We look for the thickness of a film with (10-10) faces that gives BN (wurtzite) an electron affinity of 2.278 eV, to within 0.002 eV, using MS2 in GPAW 26.7.0. We take structures that were relaxed beforehand with PBEsol, not with the method of these calculations. The setup allows runs at 6.6, 8.8, 11 and 13.2 Å and at no other settings.

We start at 6.6 Å and get 1.113 eV. The first run uses a setting at the edge of the range and falls short. With settings left on one side only, the search moves to 11 Å, which yields 2.278 eV. That is within the tolerance. The search takes two runs in total.